This search sought the biaxial strain in the (0001) plane giving ScGaIn2O6 (R3) a band gap of 2.232 eV, within 0.020 eV. All runs used WC with FLEUR MaX-R8.1. The calculations used structures relaxed beforehand with PBE. Runs were possible only at -2, -1, 0, +1 and +2 %.

The search started at +2 %, which gave 1.861 eV. Run 1, at the end of the range, fell short of the target. The search therefore continued on the one remaining side with 0 %, which gave 2.087 eV. A straight line through the last two runs reached the target at about −1.3 %. The nearest available setting, −1 %, gave 2.177 eV. From a straight line through the last two points, the target lay at about −1.6 %. A run at the nearest available setting, −2 %, returned 2.229 eV. As this lay within the tolerance, the search stopped here, having used four runs.